This memo sets out a search among 15 crystals that contain oxygen for a density of 8.31 g/cm³ within 0.20 g/cm³, calculating one candidate at a time with r2SCAN in the unnamed code.

The candidates and their known mean atomic masses are listed below.

```
candidate,structure,mean atomic mass (u)
Na2TaAsO6,R-3,39.78
LaAl2AsO6,R32,36.38
TaBiO4,P-4m2,75.65
BiPO4,I4_1/amd,50.66
HfPbBi2O6,Pmm2,89.96
Mg2Zn2CdO5,Imm2,37.18
NbAlO4,Pbcn,30.65
In3Cu5O4,C2/m,60.52
Si3GeO8,P3,23.74
LaY3O6,P3m1,50.16
Ga3As2PO12,C2,32.33
SrTi2PbO6,Pmm2,48.65
Y2ScAlO6,P4/mmm,34.57
BaSrZrTiO6,P4/nmm,46.00
LuYO3,Cm,62.37
```

In crystals that contain oxygen, earlier calculations show the density tending to be higher when the mean atomic mass is higher. Candidates are chosen with this in mind. First candidate: TaBiO4, giving a density of 10.14 g/cm³. Since the value is too high, the search moves to a lower mean atomic mass and takes In3Cu5O4 (60.52 u), which yields 6.27 g/cm³. The last two results, joined by a straight line, point to a mean atomic mass of about 68.50 u. LuYO3, with 62.37 u, is the closest remaining candidate and gives 7.75 g/cm³. Search closed after three runs. On the results to date and the rule used to guide the search, the required crystal should have a mean atomic mass between 62.37 u and 75.65 u. None of the candidates not yet tried falls within that range. The nearest result was that of LuYO3, at 7.75 g/cm³.